### Adjusting biaxial strain in the (0001) plane to reach a target volume per atom for MgHgS2 (R3m)

Search over biaxial strain in the (0001) plane for MgHgS2 (R3m): the volume per atom should come to 23.6 Å³ within 0.1 Å³. Calculations: LDA, GPAW. Runs are limited to -3, -1.5, 0, +1.5 and +3 %.

Run 1 at +3 % yields 23.9 Å³. The value so far is too high. Since stretching a crystal usually gives it more volume, the next setting is 0 %, which gives 23.2 Å³. On a straight line through the last two runs, the target falls at about +1.7 %. The run at +1.5 %, closest to that, gives 23.6 Å³. That is near enough to 23.6 Å³, so the search ends after three runs.